Determination of the biaxial strain in the (0001) plane at which MnTe (NiAs type) attains a target maximum atomic spin moment

For MnTe (NiAs type), the biaxial strain in the (0001) plane giving a maximum atomic spin moment of 3.53 μB, with a tolerance of 0.01 μB, was searched for. The calculations were carried out at the PBEsol level using GPAW. The accessible settings are restricted to -2, -1, 0, +1 and +2 %, and no runs are possible at any other value.

The first run, at 0 %, gave 3.58 μB. The first value lies above the target. To establish which way to proceed, a second run was carried out at -1 %. The result was 3.53 μB. The tolerance is met, and the search is concluded with two runs in total.